Which of 9 crystals that contain thallium has a Young's modulus of 89 GPa, within 2 GPa? The Young's modulus is calculated for one candidate at a time, with PET-OMat-S in UPET 0.3.1. The volume per atom of each candidate is known from earlier calculations. The table below lists them.

| candidate | volume per atom (Å³) |
|---|---|
| Ga2TlP3 (I-4m2) | 23.16 |
| La3Mg3GaTl2 (P-6) | 27.78 |
| Ti3TlN (Pm-3m) | 14.97 |
| GaTlSeS (P4/mmm) | 23.59 |
| Al2TlP3 (I-4m2) | 23.02 |
| In2TlP3 (I-4m2) | 27.13 |
| LaTlO3 (cubic perovskite) | 15.93 |
| Sc3TlC (Pm-3m) | 18.91 |
| Y3V3Tl2C2 (P-4m2) | 18.92 |

The search relies on earlier results for crystals that contain thallium. In these, the Young's modulus is mostly lower where the volume per atom is larger.

GaTlSeS is calculated first. It gives 36 GPa.

That is too low. Next comes a crystal with a smaller volume per atom: Sc3TlC, at 18.91 Å³. It gives 188 GPa.

Linear estimate: volume per atom about 21.96 Å³. Closest left: Al2TlP3, at 23.02 Å³. Value: 95 GPa.

Linear estimate from the last two results: volume per atom of about 23.29 Å³. Nearest remaining candidate: Ga2TlP3, 23.16 Å³. Result: 90 GPa.

This is the crystal the search was for. The search ends.